Finding the pressure that gives WC (WC type) the wanted mean nearest-neighbour distance

We want the pressure at which WC (WC type) has a mean nearest-neighbour distance of 2.173 Å, to within 0.001 Å. To find it we run LDA in VASP 6.6.1 at several settings. Calculations can be done at 0, 2.5, 5 and 7.5 GPa, and at no other setting.

Our first setting is 0 GPa. It gives 2.185 Å. Our last value was too high, and since pressure usually brings the atoms closer together, we know where to look next. The run at 5 GPa gives 2.176 Å.

Fitting a straight line to the last two runs gives an estimate of about 6.7 GPa. We take 7.5 GPa, as close as we can get, and obtain 2.173 Å. That meets the target of 2.173 Å within the tolerance, so no further runs are needed.